**Finding the shear strain between [001] and [110] at which BaZrO3 (cubic perovskite) reaches a target band gap**

Question: at which shear strain between [001] and [110] does the band gap of BaZrO3 (cubic perovskite) reach 4.53 eV, within 0.01 eV? Calculations with HSEsol in VASP answer it. All structures were relaxed with PBE before these calculations. Runs are possible only at 0, +0.75, +1.5 and +2.25 %.

A run at +0.75 % opens the search with 4.57 eV. This exceeds the target, but one result cannot say which way to move. A second run at 0 % gives 4.60 eV. A linear estimate places the target at about +1.75 %. Since +1.5 % is the nearest available setting, the next run uses it and gives 4.54 eV. The run at +1.5 % gives 4.54 eV, close enough to 4.53 eV. That ends the search after three runs.